**InSb (zinc blende): finding the share of Sb replaced by As for a given volume per atom**

The task is to find the share of Sb replaced by As at which InSb (zinc blende) has a volume per atom of 34.65 Å³, within 0.30 Å³. The runs use MACE-MPA-0 in MACE. Only the following settings are available: 0, 25, 50, 75 and 100 %.

First run: 50 %, giving 32.95 Å³. This is too low. One run does not show the direction. A second run at 0 % gives 36.13 Å³.

From the last two runs, a straight line puts the target at about 23 %. At 25 % the value is 34.51 Å³. That meets the tolerance, and the search stops after three runs.